I want the share of Cl replaced by Br at which LiCl (rock salt) has a mean nearest-neighbour distance of 2.58 Å, to within 0.01 Å. The runs are PBEsol calculations in VASP 6.6.1. Runs are possible at 0, 25, 50, 75 and 100 % only, so I have to work with those points.

Starting point: 100 %, giving 2.70 Å. Result of the first run too high, and that run used the extreme setting at its end of the range. So I can only move one way. 75 % gives 2.67 Å.

From a straight line through the last two runs the target should lie at about 0 %. At 0 %, the closest I can use, I get 2.53 Å. Taking the last two points as a straight line puts the target at roughly 27 %, so I go to 25 %, the nearest setting. It gives 2.58 Å. That is inside the tolerance, and I need no further runs.

Table of all runs so far, in the order made:

```
share replaced (%),mean nearest-neighbour distance (Å)
100,2.70
75,2.67
0,2.53
25,2.58
```